The aim is to find the biaxial strain in the (010) plane that brings the mean nearest-neighbour distance of Al3GaO6 (Cm) to 1.7809 Å within 0.0020 Å. We calculate this with r2SCAN in the unnamed plane-wave code. We compute this quantity only at -4.5, -3, -1.5 and 0 %.

A first calculation at 0 % gives 1.7939 Å.

Because stretching a crystal usually moves its atoms apart and the present value is too high, we choose -3 % as the next setting. It gives 1.7678 Å.

A straight line through the last two runs reaches the target at about -1.5 %. The nearest available setting, -1.5 %, gives 1.7813 Å.

With this value inside the tolerance around the target of 1.7809 Å, the search concludes.